How the band gap of ZnSe (zinc blende) depends on biaxial strain in the (110) plane

For ZnSe (zinc blende), I searched for the biaxial strain in the (110) plane that gives a band gap of 2.325 eV, within 0.020 eV. The runs used HSE03 in VASP 6.6.1. The structures were not relaxed with the method used here. That step was done with PBEsol. The runs are limited to 0, +1, +2 and +3 %.

Starting at +1 %, I got 2.192 eV.

The result falls short of the target. One run can't tell me which way to move, so I tried 0 % as well. It came out at 2.321 eV. That is close enough to the target of 2.325 eV, and I stopped there.